**Selecting one of the crystals that contain tin by minimum direct gap**

The aim is to find which of 13 crystals that contain tin has a minimum direct gap of 0.796 eV, to within 0.100 eV. The minimum direct gap is calculated for one candidate at a time with r2SCAN in VASP 6.6.1. Earlier calculations give the following values of formation energy for the candidates.

```json
[
  {"candidate": "ZnSn2O3", "structure": "Cmm2", "formation energy (eV/atom)": -1.3186},
  {"candidate": "MgSnSbP", "structure": "I2_12_12_1", "formation energy (eV/atom)": -0.2700},
  {"candidate": "SnSiO4", "structure": "P6_3mc", "formation energy (eV/atom)": -2.1760},
  {"candidate": "ScTaSn2O6", "structure": "Fm-3m", "formation energy (eV/atom)": -2.4224},
  {"candidate": "Zr2Sn2SeS7", "structure": "Cm", "formation energy (eV/atom)": -1.0634},
  {"candidate": "HfSnO4", "structure": "R-3m", "formation energy (eV/atom)": -2.7254},
  {"candidate": "Ba3Sn2O7", "structure": "I4/mmm", "formation energy (eV/atom)": -2.6189},
  {"candidate": "TiPtSn", "structure": "half-Heusler", "formation energy (eV/atom)": -0.9434},
  {"candidate": "K2SnPbO4", "structure": "P-6m2", "formation energy (eV/atom)": -1.3072},
  {"candidate": "Si2SnCO8", "structure": "Imm2", "formation energy (eV/atom)": -1.8941},
  {"candidate": "ZnSnAsP", "structure": "I2_12_12_1", "formation energy (eV/atom)": -0.2625},
  {"candidate": "CsKSnH6O6", "structure": "R3", "formation energy (eV/atom)": -1.4384},
  {"candidate": "Si3Ge4Sn", "structure": "P-43m", "formation energy (eV/atom)": 0.0650}
]
```

Earlier results for crystals that contain tin show that those with a higher formation energy mostly have a smaller minimum direct gap, and this guides the choice of candidates. The search starts with ScTaSn2O6, which gives 2.220 eV. This is too high, so a crystal with a higher formation energy comes next: CsKSnH6O6, whose formation energy is −1.4384 eV/atom. It gives 4.364 eV. The rule of thumb fails for CsKSnH6O6, whose result lies further from the target, so the formation energy cannot be all that matters. The search continues from here. With the value above the target, a candidate with a higher formation energy is needed, and Si3Ge4Sn (0.0650 eV/atom) gives 0.502 eV. A straight line through the two most recent results gives an estimated formation energy of −0.0494 eV/atom for the target. ZnSnAsP, whose formation energy of −0.2625 eV/atom is the nearest available, gives 0.756 eV. With this the search is complete after four runs: this is the crystal required.